### Li2O (antifluorite): finding the right shear strain between [001] and [110] for a target minimum direct gap

Take Li2O (antifluorite). Which shear strain between [001] and [110] gives it a minimum direct gap of 6.170 eV, to within 0.008 eV? We'll find out by running r2SCAN in the unnamed plane-wave code. We can't pick any setting we like. We can run at 0, +2.25, +4.5 and +6.75 %, and only there.

We start at 0 %. That gives 6.203 eV. Too high at the extreme setting. So we can drop that end and look only the other way. +2.25 % is next. The result is 6.166 eV.

This one is within the tolerance. So we are finished. It took two runs. Interpolated between the runs, the setting for exactly 6.170 eV is about +2.01 %.